The aim is to find the pressure that brings the basal-plane product of resistivity and mean free path of Be (hcp) to 17.185 ×10⁻¹⁶ Ω m² within 0.030 ×10⁻¹⁶ Ω m², using PBEsol calculations performed in the unnamed plane-wave code. The available runs are restricted to the settings 0, 2.5, 5 and 10 GPa.

The initial run is made at 10 GPa and gives 16.588 ×10⁻¹⁶ Ω m². Because the initial run was made at the extreme setting and its value was too low, the search could continue in one direction only. At 2.5 GPa the value is 16.992 ×10⁻¹⁶ Ω m². A linear estimate from the last two runs places the target near -1.1 GPa. The closest setting available, 0 GPa, yields 17.192 ×10⁻¹⁶ Ω m². The result agrees with the target of 17.185 ×10⁻¹⁶ Ω m² within the tolerance, so no further run is needed.